Setting the share of Hf replaced by Nb to hit a target mean nearest-neighbour distance for ZrHfCN (P3m1)

The question was which share of Hf replaced by Nb brings the mean nearest-neighbour distance of ZrHfCN (P3m1) to 2.250 Å, give or take 0.002 Å. I answered it with PBE runs in VASP. Keep in mind that the settings are limited to 0, 33.3, 66.7 and 100 %.

I started at 0 %. That gave 2.303 Å. My first run was at an end of the range. The value came out too high. That leaves settings on one side only, so I moved to 33.3 %. It gives 2.263 Å.

The step helped but fell short. So I went further, to 66.7 %. That gave 2.251 Å. This lies within the tolerance of the target. The search took three runs.